# Candidates from crystals of space group Pmmm with a target density of states near the Fermi level

The aim is to find, among 10 crystals of space group Pmmm, one with a density of states near the Fermi level of 0.823 states/eV per atom, within 0.030 states/eV per atom. Candidates are calculated one by one with BLYP in SIESTA. All calculations start from structures previously relaxed with PBEsol. The following table gives the known mean atomic mass of every candidate.

```json
[
  {"candidate": "Y2PICl2", "mean atomic mass (u)": 68},
  {"candidate": "Y2PBrCl2", "mean atomic mass (u)": 60},
  {"candidate": "Fe2CoPt", "mean atomic mass (u)": 91},
  {"candidate": "ZrTi2TaSi4", "mean atomic mass (u)": 60},
  {"candidate": "Fe2PdPt", "mean atomic mass (u)": 103},
  {"candidate": "FeCoPt2", "mean atomic mass (u)": 126},
  {"candidate": "Fe2NiPt", "mean atomic mass (u)": 91},
  {"candidate": "Y2PCl2F", "mean atomic mass (u)": 50},
  {"candidate": "CoNiPt2", "mean atomic mass (u)": 127},
  {"candidate": "FeCoNiPd", "mean atomic mass (u)": 70}
]
```

The choice follows a trend seen in earlier results for crystals of space group Pmmm: where the mean atomic mass is higher, the density of states near the Fermi level is mostly higher.

For Y2PCl2F, the first candidate, the density of states near the Fermi level comes out as 0.234 states/eV per atom.

The value is below the target, so Fe2PdPt comes next. Its mean atomic mass, 103 u, is higher, and its result is 0.629 states/eV per atom.

Too low. The next choice is FeCoPt2, whose mean atomic mass is higher at 126 u. It yields 0.997 states/eV per atom.

The search stops here with no match. For the mean atomic mass, the results so far and the search rule give a range of 103 u to 126 u, which contains no untried candidate. In total, three runs were made, and the closest was FeCoPt2 with 0.997 states/eV per atom.